### The thickness of a film with (100) faces at which HfGeSe (P4/nmm) reaches a given mean nearest-neighbour distance

To find the thickness of a film with (100) faces at which HfGeSe (P4/nmm) has a mean nearest-neighbour distance of 2.590 Å (within 0.005 Å), calculations were run with r2SCAN using the unnamed code. Within this data set, results can only be looked up at 3.7, 7.4, 11.1 and 14.7 Å.

The first setting tried is 14.7 Å, and the result is 2.690 Å.

The search started at one end of the available settings. That first value is too high, so the remaining candidates all lie on one side, and 7.4 Å comes next. Its result is 2.651 Å.

Since the last step did not go far enough, 3.7 Å is tried next, and it gives 2.591 Å.

This meets the target of 2.590 Å within the tolerance. The search took three runs in total.